**Matching a required mean nearest-neighbour distance among crystals that contain gallium**

Here the task is to find, among 9 crystals that contain gallium, a crystal with a mean nearest-neighbour distance of 1.8655 Å, within 0.0200 Å. The mean nearest-neighbour distance is calculated in SIESTA with PBEsol, candidate by candidate.

Below, each candidate is listed with its mean atomic mass, which is already known.

```
candidate  structure  mean atomic mass (u)
GaIn3P4           Pm                 67.26
Ga6As5P           Cm                 68.66
Sc2GaInO6         R3                 37.04
GaInN2        Pmn2_1                 53.14
Sc2AlGaO6         Cm                 28.26
GaInP2          P3m1                 61.62
Ga2SbAs2P       Imm2                 73.67
Ga3SbP2         P3m1                 65.48
Ga3InP4         P3m1                 55.99
```

Since earlier results for crystals that contain gallium mostly pair a higher mean atomic mass with a larger mean nearest-neighbour distance, the candidates are chosen accordingly.

The first candidate is Ga6As5P, whose mean nearest-neighbour distance comes out as 2.4282 Å. Since the value is too high, Sc2AlGaO6 is chosen next for its lower mean atomic mass of 28.26 u. It yields 1.8670 Å. With this result the search is complete after two runs, and this crystal is the one sought.